The target is a Debye temperature of 563.75 K for YN (rock salt), to within 6.00 K. The setting varied is share of Y replaced by Lu, and each run uses PBE in Quantum ESPRESSO. The data cover the settings 0, 25, 50 and 100 % and no others.

A first calculation at 0 % returns 612.53 K.

Too high a value at the very first setting, which lies at one end of the range, leaves settings on one side only. Of these, 50 % is tried next and gives 531.84 K.

The last two runs, joined by a straight line, point to roughly 30 %. 25 % is the closest setting available and yields 566.11 K.

The search is complete after three runs, since the result lies within the tolerance.